The task is to find a crystal with an electron affinity of 3.919 eV, within 0.040 eV. There are 9 films that contain antimony to choose from. We calculate them one by one with PBE in GPAW 26.7.0. We did not relax the structures again. They had been relaxed with PBEsol before.

For each candidate, earlier calculations provide the band gap. The following table collects them.

| candidate | crystal structure | film | band gap (eV) |
|---|---|---|---|
| In3SbP2(100) | I-4m2 | 10.8 Å | 0.6 |
| Al4GaSb5(100) | Imm2 | 8.7 Å | 0.7 |
| SrZn2SbAs(11-20) | P3m1 | 6.5 Å | 0.6 |
| OsSbSe(100) | P2_1/c | 11.7 Å | 0.2 |
| Ga3Sb2As(10-10) | – | 11 Å, As at the surface | 0.6 |
| Al2Ga2SbP2Cl3(100) | – | 10 Å, Sb at the surface | 1.4 |
| Al2SbAs(11-20) | R3m | 10.5 Å | 0.5 |
| GaInSb2(11-20) | P3m1 | 4.5 Å | 1.3 |
| Si4SbN3O2(110) | – | 9 Å, Sb at the surface | 0.7 |

Earlier results for films that contain antimony show a pattern. Those with a larger band gap mostly have a smaller electron affinity. We use this to choose the next candidate.

The search begins with Al2Ga2SbP2Cl3(100), which gives 3.702 eV. The value is below the target. Next comes GaInSb2(11-20), whose band gap is smaller at 1.3 eV. The result is 3.510 eV. The rule of thumb did not work for GaInSb2(11-20). Its result lies further from the target. The band gap is only part of the story. We go on. Since the result is below the target, we turn to a crystal with a smaller band gap, namely Al4GaSb5(100) (0.7 eV). It gives 3.904 eV. The result is close enough to 3.919 eV, and the search stops here.